Target minimum direct gap for LiNbO3 (R3c): search over biaxial strain in the (0001) plane

The aim is to find the biaxial strain in the (0001) plane at which the minimum direct gap of LiNbO3 (R3c) reaches 6.117 eV, within 0.004 eV. This is determined by calculations with GLLB-SC in GPAW. Structural relaxation preceded these calculations and was carried out with LDA. Runs can be performed at -3, -1.5, 0, +1.5 and +3 %, and at no other setting.

At −1.5 %, the first run yields 6.107 eV. This is below the target, and a single run does not show which way to go, so a second run is made at 0 %. It gives 6.072 eV. The last change moved away from the target. The next run is therefore made at −3 %, in the opposite direction, and gives 6.116 eV. This meets the target within the tolerance. In total, three runs were needed.